We calculate the elastic constant C11 of 14 crystals that contain mercury one after another, with PET-MAD-S 1.6 in UPET, until one lands within 2.0 GPa of 22.3 GPa.

The table lists the volume per atom of every candidate, taken from earlier calculations.

| candidate | structure | volume per atom (Å³) |
|---|---|---|
| MgHgTeSe | P3m1 | 31.531 |
| HgS | wurtzite | 26.161 |
| CdHgTeS | P4/mmm | 24.743 |
| CdHg2S3 | P3m1 | 25.876 |
| HgPbSeS | R3m | 25.155 |
| Hg4SeS3 | P-43m | 27.037 |
| HgTe | P3_121 | 33.289 |
| Zn2Cd3HgTe6 | P3m1 | 32.980 |
| MgBeHg2Te4 | P3m1 | 31.846 |
| AgHgH3 | cubic perovskite | 11.596 |
| SrHgTe2 | R-3m | 33.155 |
| SrHgF3 | R3c | 18.976 |
| ZnCdHg4Te4S2 | P3m1 | 31.047 |
| KGaHg2 | F-43m | 26.100 |

Earlier results for crystals that contain mercury show a trend: as the volume per atom grows, the elastic constant C11 mostly falls. This trend steers the choice of the next candidate.

1. The candidate Zn2Cd3HgTe6 goes first and gives 58.7 GPa.
2. Since the value is too high, we choose HgTe, whose volume per atom is larger at 33.289 Å³. Its result is 23.1 GPa.

This crystal meets the target of 22.3 GPa. The search ends after two runs.